Using PET-OMAD-S in UPET, we will search for the pressure at which the density of BaMgC2O6 (R-3c) comes to 4.384 g/cm³, allowing a deviation of 0.030 g/cm³. Keep in mind that runs can only be done at the following settings: 0, 4, 8, 12 and 16 GPa.

Our first try is at 4 GPa, and it gives 4.056 g/cm³. So far the value is too low. Since pressure raises the density, the next setting should lie on the side this points to, so we try 8 GPa. It gives 4.234 g/cm³. A straight line through the last two runs reaches the target at about 11.4 GPa. The nearest available setting is 12 GPa, which gives 4.389 g/cm³. We are now within the tolerance, which ends the search after three runs.

Below, each run from the steps above appears once, in the same order as in the text.

```
pressure (GPa)	density (g/cm³)
4	4.056
8	4.234
12	4.389
```